Among 10 sheets that contain sulfur, one with an effective hole mass of 0.70 mₑ to within 0.08 mₑ is sought. Candidates are calculated one after another, using LDA in CP2K. The calculations used structures previously relaxed with PBE+D3(BJ). The band gap of each candidate is known from earlier calculations and is listed below.

| candidate | form | band gap (eV) |
|---|---|---|
| GaIn5Se5S | single layer | 1.5 |
| ZnGa2S4 | single layer | 0.9 |
| InBi2SbTe4S2 | single layer | 0.7 |
| Mo2SeS3 | 2 layers | 1.1 |
| InS | 5 layers | 1.2 |
| ZrSn2S6 | 2 layers | 0.7 |
| In6TeSe4S | single layer | 1.4 |
| MoS2 | 3 layers | 1.0 |
| Ga2In4Se5S | 2 layers | 0.9 |
| Zr2Se3S3 | single layer | 0.3 |

For sheets that contain sulfur, earlier results indicate that the effective hole mass is mostly larger where the band gap is larger. This trend is used to select the next candidate.

Mo2SeS3 is calculated first. Its effective hole mass is 1.11 mₑ.

The result is too high. The next candidate therefore has a smaller band gap: MoS2, at 1.0 eV, which gives 0.70 mₑ.

This lies within the tolerance, which identifies this crystal as the one sought.